The question is which of 11 crystals of space group R3m reaches a mean nearest-neighbour distance of 3.01 Å, with a tolerance of 0.03 Å. r2SCAN calculations in VASP test one candidate at a time.

The table gives the mean atomic mass, already known, for every candidate.

```
candidate   mean atomic mass (u)
Ni3Cu3Sn2                   75.5
ZrHf2V2O10                  47.3
CsKGe2I6                   107.9
HfTa2WC4                    96.5
CaZrPI                      72.3
AlGa3TlN5                   51.1
Sc2Ga2InN5                  41.4
GaSb3As4                    91.8
Hf6GeSnC6                   95.3
TaNbCN                      75.0
TiTaW5Mo                   155.5
```

The choice rests on earlier results for crystals of space group R3m, in which a higher mean atomic mass mostly comes with a larger mean nearest-neighbour distance. The first calculation, for CaZrPI, gives 2.80 Å. The result is too low. Next is GaSb3As4, whose mean atomic mass is higher at 91.8 u, and it gives 2.61 Å. GaSb3As4 goes the wrong way, which shows that mean atomic mass is not all that matters. The search continues from here. Since the value is too low, CsKGe2I6 follows, with its higher mean atomic mass of 107.9 u. The result is 2.99 Å. This crystal is the one that was looked for, so the search ends here.